Selection of crystals of space group P6_3/mmc by mean nearest-neighbour distance

The aim is to identify, among 12 crystals of space group P6_3/mmc, a crystal with a mean nearest-neighbour distance within 0.02 Å of 2.35 Å. The mean nearest-neighbour distance is obtained with r2SCAN in VASP 6.6.1 for a single candidate at a time. Known in advance for all candidates is the mean atomic mass, as listed here:

\begin{tabular}{lr}
\hline
candidate & mean atomic mass (u) \\
\hline
NbMoN2 & 54.2 \\
V2InC & 57.2 \\
TiC & 29.9 \\
ZrRe2 & 154.5 \\
Cr2AlSi & 39.8 \\
CrMoN2 & 44.0 \\
MgB & 17.6 \\
WP & 107.4 \\
WMoN2 & 77.0 \\
LiSe & 43.0 \\
Li3N & 8.7 \\
PtSb & 158.4 \\
\hline
\end{tabular}

Among crystals of space group P6_3/mmc, a higher mean atomic mass has generally gone together with a larger mean nearest-neighbour distance in earlier results, and the search makes use of this.

Starting with V2InC, one obtains a mean nearest-neighbour distance of 2.25 Å. As the result falls short of the target, the next candidate should have a higher mean atomic mass. WMoN2, with 77.0 u, gives 2.17 Å. The result for WMoN2 moved away from the target, contrary to the rule of thumb. The mean atomic mass is therefore not the only factor, and the search continues. Since the value is too low, ZrRe2 is calculated next, its mean atomic mass (154.5 u) being higher. The result is 2.75 Å. The last two results, joined by a straight line, suggest a mean atomic mass of about 101.1 u. Among the candidates not yet calculated, WP (107.4 u) is closest. It gives 2.35 Å. Since this result is within the tolerance, the crystal in question is the one looked for.